We are looking among 13 crystals that contain magnesium for one with a minimum direct gap of 5.6 eV, give or take 0.2 eV. Candidates are calculated one by one with PBE in GPAW 26.7.0.

For each candidate, the mean nearest-neighbour distance from earlier calculations is listed below.

| candidate | structure | mean nearest-neighbour distance (Å) |
|---|---|---|
| MgHg3Ge2Se8 | C2 | 2.49 |
| Ba2MgB6O12 | R-3 | 1.53 |
| MgZn2CdS4 | Pm | 2.40 |
| CaMgF4 | Pmn2_1 | 2.12 |
| MgCdHF3 | Cmcm | 1.92 |
| Lu2MgSe4 | spinel | 2.67 |
| MgFePbH6 | F-43m | 1.80 |
| Mg3Te2Se | P-6m2 | 2.90 |
| MgHfO3 | Cmce | 2.08 |
| MgZnSe2 | P6_3mc | 2.51 |
| MgTiO3 | I4/mcm | 2.00 |
| MgZnSiSnO6 | R3 | 1.90 |
| MgZn2HgTe4 | P-4m2 | 2.73 |

Among crystals that contain magnesium, those with a larger mean nearest-neighbour distance mostly have a smaller minimum direct gap, judging by earlier results. That shapes which candidate we try.

We start with Lu2MgSe4. Its minimum direct gap is 1.4 eV.

That is too low, so we move to a crystal with a smaller mean nearest-neighbour distance: MgZnSiSnO6, at 1.90 Å. It gives 2.7 eV.

We fell short, so the next pick has a smaller mean nearest-neighbour distance. That is Ba2MgB6O12, with 1.53 Å, giving 5.6 eV.

That matches the target of 5.6 eV, and the search ends with this crystal.